Task: find the strain along [010] under uniaxial stress at which WMo3N4 (Fmm2) has a volume per atom of 10.13 Å³ (tolerance 0.01 Å³). Calculations are run with PET-MAD-S 1.6 in UPET. The available settings are limited to -1.6, -0.8, 0, +0.8 and +1.6 %.

A first run at 0 % gives 10.09 Å³.

Because stretching a crystal usually gives it more volume, and the value obtained so far is too low, the search was moved to +0.8 %. This run gave 10.12 Å³.

This is within the tolerance, and the search ends.